Goal: find among 11 films that contain tin a crystal whose work function is 4.114 eV, within 0.050 eV. Each candidate was calculated separately with PBE in the unnamed code.

From earlier calculations we had the following values of mean nearest-neighbour distance for the candidates.

| candidate | crystal structure | film | mean nearest-neighbour distance (Å) |
|---|---|---|---|
| TaWSi2GeSn(100) | – | 8 Å, Sn at the surface | 2.66 |
| Ru4Si2GeSn(100) | – | 10 Å, Sn at the surface | 2.46 |
| InAuSn(001) | C2/m | 11.6 Å | 2.86 |
| La2Sn(10-10) | P6_3/mmc | 14.7 Å | 3.23 |
| Si3SnC2(11-20) | P3m1 | 3.5 Å | 1.92 |
| In4AuPdSn4(010) | – | 12 Å, In at the surface | 2.84 |
| Pt6Si3GeSn2(100) | – | 8 Å, Sn at the surface | 2.49 |
| Si3GeSn2C4(11-20) | P3m1 | 5.2 Å | 1.96 |
| AuSn(10-10) | NiAs type | 3.8 Å | 2.79 |
| AuPdSn4Bi4(010) | – | 12 Å, Bi at the surface | 2.88 |
| Zr2SnC(11-20) | P6_3/mmc | 6.8 Å | 2.40 |

Earlier results for films that contain tin showed that those with a larger mean nearest-neighbour distance mostly have a smaller work function. This guided the choice of candidates.

For AuPdSn4Bi4(010), the first candidate, the result was 3.916 eV.

Too low. The next candidate, TaWSi2GeSn(100), had a smaller mean nearest-neighbour distance of 2.66 Å and came out at 4.520 eV.

Joining the last two results by a straight line gave a mean nearest-neighbour distance of about 2.81 Å. We took AuSn(10-10), the nearest remaining candidate at 2.79 Å, and got 4.304 eV.

A linear estimate gave about 2.90 Å for the mean nearest-neighbour distance. The closest candidate left was InAuSn(001), with 2.86 Å, and it came out at 4.081 eV.

The result was within the tolerance, and the search ended with this crystal.